We calculate the minimum direct gap of 16 crystals of space group Pmn2_1 with TPSS in VASP 6.6.1, one candidate at a time, until one comes within 0.1 eV of 3.6 eV. We started from structures that had been relaxed with PBEsol. The table below lists the mean atomic mass of each candidate, which is already known.

| candidate | mean atomic mass (u) |
|---|---|
| GaCd2AgS4 | 66 |
| AlInAsP | 62 |
| InHO2 | 37 |
| Li3SbO4 | 26 |
| FeSeS | 56 |
| In2TeS | 97 |
| AlHO2 | 15 |
| GaHO2 | 26 |
| SnSiO4 | 35 |
| Ba2CdHgTe4 | 137 |
| Li3VO4 | 17 |
| ScHO2 | 19 |
| HfTiO4 | 48 |
| Ba2CdHgS4 | 89 |
| InCd2AgS4 | 72 |
| Li3BiO4 | 37 |

For crystals of space group Pmn2_1, earlier calculations suggest that as mean atomic mass rises, minimum direct gap tends to fall. The choice of the next candidate follows this trend.

1. Our first calculation is for Ba2CdHgS4, with a result of 1.6 eV.
2. The result is below the target. Next is HfTiO4, whose mean atomic mass is lower at 48 u, and it comes out at 3.6 eV.

This crystal meets the target within the tolerance. The search took two runs in total.